Lattice parameter a of AlGa3SbP3 (Pmm2) as a function of share of Ga replaced by In

For AlGa3SbP3 (Pmm2), the share of Ga replaced by In is sought at which the lattice parameter a equals 4.025 Å to within 0.010 Å. Each run uses r2SCAN in VASP 6.6.1. Calculations are available only at 0, 16.7, 66.7, 83.3 and 100 %.

A first calculation at 100 % gives 4.205 Å.

Settings on only one side remain after the first run, at an extreme setting, returned a value that is too high. Running 66.7 % next gives 4.142 Å.

A linear estimate from the last two runs places the target near 5 %. The closest setting that can be run is 0 %, and it gives 3.977 Å.

A straight line through the two latest runs meets the target at roughly 19 %. The next run is therefore at 16.7 %, the nearest available setting, giving 4.021 Å.

This meets the target of 4.025 Å within the tolerance, and no further runs are needed.

Below, the runs described in this section are listed in the order of execution.

```
share replaced (%)  a (Å)
100                 4.205
66.7                4.142
0                   3.977
16.7                4.021
```